The target is a minimum direct gap of 2.946 eV for TiCoSb (half-Heusler), with a tolerance of 0.005 eV. We vary the pressure and compute each setting with B3LYP in PySCF. We take the crystal structures as relaxed with r2SCAN and do not relax them again. We restrict the calculations to the settings 0, 2, 4 and 6 GPa, since the setup admits no others.

The first run, at 0 GPa, gives 2.910 eV. The value from the first run is too low. That run used an extreme setting, so the search moves to the one side left open and tries 4 GPa. The result is 2.978 eV. From a linear estimate through the last two points, the target lies at about 2.1 GPa. At the nearest setting, 2 GPa, we find 2.945 eV. The result meets the target of 2.946 eV within the tolerance, so the search stops here.

We collect every run from the steps above in the following table, in the order of execution.

```
pressure (GPa)  minimum direct gap (eV)
0                                 2.910
4                                 2.978
2                                 2.945
```